# Matching a required surface energy within a set of films that contain indium

Among 9 films that contain indium, we look for one whose surface energy is 0.84 J/m², to within 0.02 J/m². Each candidate is calculated in turn with PET-OMat-S, using UPET 0.3.1. Earlier calculations give the mean nearest-neighbour distance of every candidate. These values are collected in the following table.

| candidate | crystal structure | film | mean nearest-neighbour distance (Å) |
|---|---|---|---|
| ScInO3(001) | C2/m | 19.9 Å | 2.09 |
| AlInAsP(11-20) | R3m | 6.1 Å | 2.43 |
| In2Ni3Bi2(001) | C2/m | 10.4 Å | 2.60 |
| AlIn2N3(010) | Imm2 | 10.2 Å | 1.98 |
| Ga2In2AsN3(11-20) | R3m | 5.3 Å | 2.03 |
| In2SbN(11-20) | R3m | 7.8 Å | 2.35 |
| InP(001) | rock salt | 8.2 Å | 2.70 |
| InCu2Sb(11-20) | P-6m2 | 10.5 Å | 2.61 |
| KInTe2(101) | I4/mcm | 8.5 Å | 2.97 |

Within films that contain indium, earlier results show a larger mean nearest-neighbour distance mostly paired with a lower surface energy, and this is what guides the choice here.

The search starts with ScInO3(001). Its surface energy is 0.71 J/m². To bring the value up, we move to a smaller mean nearest-neighbour distance and take AlIn2N3(010), at 1.98 Å. The calculation gives 1.49 J/m². A straight line through the last two points meets the target at a mean nearest-neighbour distance of about 2.07 Å. The nearest candidate left, Ga2In2AsN3(11-20) with 2.03 Å, gives 0.83 J/m². Since the result is within the tolerance, the search has found its crystal.